The task is to find which of 13 films with (11-20) faces has a surface energy of 1.56 J/m², within 0.08 J/m². The surface energy is calculated for one candidate at a time with SevenNet-0 in SevenNet 0.13.0. Values of mean nearest-neighbour distance for each candidate, from earlier calculations, are listed below.

| candidate | crystal structure | film | mean nearest-neighbour distance (Å) |
|---|---|---|---|
| MgCd3Te2Se2(11-20) | P3m1 | 11.3 Å | 2.689 |
| MgSnSb2(11-20) | R3m | 6.9 Å | 2.798 |
| MgCd2Te3(11-20) | P3m1 | 7.0 Å | 2.790 |
| AlGa2AsP2(11-20) | P3m1 | 5.9 Å | 2.361 |
| Pb2SeS(11-20) | R-3m | 4.3 Å | 2.749 |
| NiCu3(11-20) | R-3m | 7.5 Å | 2.440 |
| ZrHf2CN(11-20) | R3m | 8.1 Å | 2.152 |
| HfTaCN(11-20) | R3m | 7.9 Å | 2.135 |
| Nb2CN(11-20) | R-3m | 4.7 Å | 2.148 |
| MnB2(11-20) | P6/mmm | 7.5 Å | 1.866 |
| ZrNbC2(11-20) | R-3m | 6.4 Å | 2.154 |
| NiPt(11-20) | R-3m | 6.7 Å | 2.541 |
| GaInAsN(11-20) | P3m1 | 3.8 Å | 2.077 |

For films with (11-20) faces, earlier results indicate that a larger mean nearest-neighbour distance mostly goes with a lower surface energy. The next candidate is chosen on this basis.

The first candidate is MgCd3Te2Se2(11-20). Its surface energy comes out as 0.19 J/m².

The result falls short of the target. The next candidate has a smaller mean nearest-neighbour distance: ZrNbC2(11-20) (2.154 Å), which gives 2.86 J/m².

A straight line through the last two results puts the target at a mean nearest-neighbour distance of about 2.414 Å. Of the remaining candidates, NiCu3(11-20) comes nearest (2.440 Å), and it gives 1.61 J/m².

With 1.61 J/m², NiCu3(11-20) meets the target. No further candidates are calculated.